Looking for the pressure that puts the mean nearest-neighbour distance of CdHgTeS (R3m) at 2.586 Å to within 0.001 Å, using Stillinger-Weber calculations in LAMMPS 22 Jul 2025. The available settings are limited to 0, 0.5, 1 and 2 GPa, and the answer must be sought among these.

Starting point 0 GPa, result 2.601 Å.

1 GPa is the next setting to try, since the current value is too high and pressure usually brings the atoms closer together. It comes out at 2.586 Å. That is within the tolerance, so the search stops here after two runs.